# Search over biaxial strain in the (001) plane for a target volume per atom in Tl2SnCl6 (Fm-3m)

This search aimed to find the biaxial strain in the (001) plane that brings the volume per atom of Tl2SnCl6 (Fm-3m) to 25.74 Å³, within 0.05 Å³. All runs used PBEsol in the unnamed code. Calculations could be set up at -3.6, -2.4, -1.2 and 0 % and at no other settings.

Starting at 0 %, we obtained 26.77 Å³. Because stretching a crystal usually gives it more volume and the last result was too high, the next setting followed directly: −2.4 %. Its run gave 26.12 Å³. Drawing a straight line through the last two results put the target near −3.8 %. The closest setting we could use was −3.6 %. It gave 25.77 Å³. It lay within the tolerance, and the search stopped there.